### Finding the biaxial strain in the (10-10) plane that gives MgSc4Al2Cd (R-3m) a chosen mean nearest-neighbour distance

The task is to find the biaxial strain in the (10-10) plane at which the mean nearest-neighbour distance of MgSc4Al2Cd (R-3m) reaches 2.882 Å, within 0.005 Å. We answer this with LDA calculations in the unnamed code. Only the settings -3, -2, -1 and 0 % can be used for runs.

The first run, at 0 %, gives 2.915 Å. The next run uses -2 %. It was chosen because the value so far is too high and because stretching a crystal usually moves its atoms apart. The result is 2.868 Å.

The linear estimate from the last two runs is about -1.4 %, so the next run is at -1 %, the nearest available setting. It gives 2.892 Å. Since -2 % and -1 % are neighbours and their results enclose 2.882 Å without either being within the tolerance, no available setting satisfies the criterion. The closest result, 2.892 Å, comes from -1 %. A straight line drawn between the two results meets the target at about -1.4 %.